At what pressure is the minimum direct gap of GaInAsP (Pmm2) equal to 1.18 eV, within 0.01 eV? HSE06 calculations in VASP 6.6.1 give the answer. The available settings are 0, 0.5, 1 and 2 GPa, and no others can be run.

At 0 GPa the result is 1.14 eV.

Starting at the extreme setting left a value that is too low. Every remaining setting lies on one side. The next run uses 0.5 GPa and gives 1.17 eV.

Close enough to the target. Search finished after two runs.